We search for the biaxial strain in the (001) plane at which the volume per atom of La2AlCo2As (P4mm) reaches 21.154 Å³ within 0.010 Å³, computing each run with PBE in VASP. We restrict the calculations to the settings 0, +0.5, +1 and +1.5 %, since the setup admits no others.

At 0 %, the first calculation yields 21.058 Å³. So far the value is too low. We know that stretching a crystal usually gives it more volume. The next run therefore uses +0.5 % and returns 21.151 Å³. With this result inside the tolerance around the target of 21.154 Å³, the search concludes after two runs.